At which share of In replaced by Al does the lattice parameter c of GaIn4P5 (R3m) reach 16.335 Å, within 0.050 Å? Calculations with GFN1-xTB in tblite 0.8.0 answer this. Calculations are available only at 0, 50, 87.5 and 100 %.

Starting at 0 % gives 17.216 Å. With the first run at an extreme setting giving too high a value, the search can continue on one side only. It continues with 50 %, which gives 16.650 Å. By a straight line through the last two results, the target lies at about 78 %. Run at the nearest setting, 87.5 %: 16.355 Å. This meets the target within the tolerance, and no further runs are needed.